The target is a defect formation energy of 7.977 eV, within 0.300 eV, among 9 magnesium vacancies. The defect formation energy is obtained for one candidate at a time from LDA calculations in VASP 6.6.1.

For each candidate, the outward shift of the neighbours has been obtained in earlier calculations. These values are as follows.

| candidate | crystal structure | defect | mean outward shift of neighbours (Å) |
|---|---|---|---|
| MgCuO2 | I4_1/amd | Mg vacancy, cell of 31 atoms | 0.176 |
| Mg4Te3Se | P3m1 | Mg vacancy (site 3 of 4), −1% biaxial strain in the (0001) plane, cell of 31 atoms | -0.108 |
| MgAl2 | P-3m1 | Mg vacancy, cell of 26 atoms | -0.038 |
| MgAg | R-3m | Mg vacancy, cell of 31 atoms | -0.045 |
| MgHgSe2 | Cm | Mg vacancy, +2% biaxial strain in the (10-10) plane, cell of 35 atoms | -0.190 |
| Mg3Hf3Tl2 | Amm2 | Mg vacancy (site 2 of 2), cell of 31 atoms | -0.068 |
| MgZnO2 | P-4m2 | Mg vacancy, cell of 31 atoms | 0.192 |
| MgO | rock salt | Mg vacancy, cell of 53 atoms | 0.107 |
| Mg4Se3S | R3m | Mg vacancy (site 2 of 4), cell of 31 atoms | 0.083 |

For magnesium vacancies, earlier results indicate that the defect formation energy is mostly higher where the outward shift of the neighbours is larger. The choice of the next candidate follows this.

A first calculation for the Mg vacancy in MgO yields 2.744 eV.

With the value too low, the Mg vacancy in MgZnO2 is chosen next for its larger outward shift of the neighbours of 0.192 Å. Its result is 8.857 eV.

A straight line through the last two results puts the target at an outward shift of the neighbours of about 0.180 Å. Of the remaining candidates, the Mg vacancy in MgCuO2 comes nearest (0.176 Å), and it gives 6.742 eV.

The search ends here without a match. Taken together with the guiding rule, the results so far place the outward shift of the neighbours of the wanted crystal between 0.176 Å and 0.192 Å, yet none of the untried candidates falls in this interval. The closest result, obtained after three runs, was that of the Mg vacancy in MgZnO2, at 8.857 eV.